## Looking through crystals that contain arsenic for the right density

Target: a density of 5.652 g/cm³, within 0.090 g/cm³, among 14 crystals that contain arsenic. Each candidate is calculated separately with r2SCAN+D4 in the unnamed code.

For reference, the mean atomic mass of each candidate, known beforehand:

| candidate | structure | mean atomic mass (u) |
|---|---|---|
| CaMg2As2 | P-3m1 | 48 |
| In2AsP | R3m | 84 |
| GaIn3As4 | P-43m | 89 |
| Ga3InAs4 | P-43m | 78 |
| AlAs | zinc blende | 51 |
| Al6AsPN4 | P3m1 | 27 |
| In4SbAs3 | Cm | 101 |
| Ga4SbAs3 | Cm | 78 |
| SrZnCdAs2 | P3m1 | 83 |
| Sr2As | I4/mmm | 83 |
| In2SbAs | P-4m2 | 107 |
| Al4SbAs3 | Cm | 57 |
| In5As2P3 | R3m | 82 |
| Al5As2P3 | R3m | 38 |

Among crystals that contain arsenic, a higher mean atomic mass has mostly gone with a higher density in earlier results, so the search uses that as a guide.

Starting with Al6AsPN4, the calculated density is 3.341 g/cm³. The result is below the target, so the next candidate should have a higher mean atomic mass. In5As2P3 has 82 u and comes out at 5.108 g/cm³. A linear estimate from the two most recent results suggests a mean atomic mass of approximately 99 u. The nearest remaining candidate is In4SbAs3, with 101 u, which yields 5.612 g/cm³. That is the one. Finished after three runs.